To find a crystal with an effective hole mass of 2.665 mₑ, within 0.070 mₑ, among 14 crystals of space group R3m, the candidates are calculated successively with r2SCAN in VASP. For each candidate, the minimum direct gap has been determined in earlier calculations. These values are collected below.

```
candidate    minimum direct gap (eV)
AlBiO3                           3.5
Al5As2P2N                        0.4
Ga3In2N5                         0.5
Si6SnC7                          2.7
MgAlGaO4                         3.7
Y2Sc2GaN5                        1.6
Ga3In2As4P                       0.4
MgZnSe2                          2.2
BaCO3                            5.3
NbCu3Se3S                        2.0
Ge4PbTe2Se3                      0.8
MgZnCd2O4                        0.7
Rb4ZnAsP                         1.2
Al5SbAsP3                        1.1
```

Previous results for crystals of space group R3m indicate that the effective hole mass is mostly larger where the minimum direct gap is larger. This relation informs the selection. The first calculation, for NbCu3Se3S, gives an effective hole mass of 0.638 mₑ. To raise the result, the search moves to a larger minimum direct gap, selecting BaCO3 (5.3 eV). The value obtained is 2.627 mₑ. With this value, the crystal meets the target of 2.665 mₑ and the search is complete after two runs.